### Finding the biaxial strain in the (001) plane that gives MgF2 (rutile) a chosen in-plane stress

For MgF2 (rutile), the task is to find the biaxial strain in the (001) plane at which the in-plane stress equals 1.89 GPa to within 0.20 GPa. The runs below are PET-MAD-S 1.6+D3(BJ) calculations done in UPET. Calculations are available at -1, -0.5, +0.5 and +1 % and at no other settings.

A first calculation at -1 % yields -2.10 GPa.

At this point the value is too low. It is known that more stretching needs more tensile stress, so the search moves to -0.5 %. The result there is -1.03 GPa.

The last two runs define a straight line, which crosses the target at about +0.86 %. At +1 %, the nearest available setting, the result is 2.01 GPa.

That is close enough to 1.89 GPa, and no further runs are needed.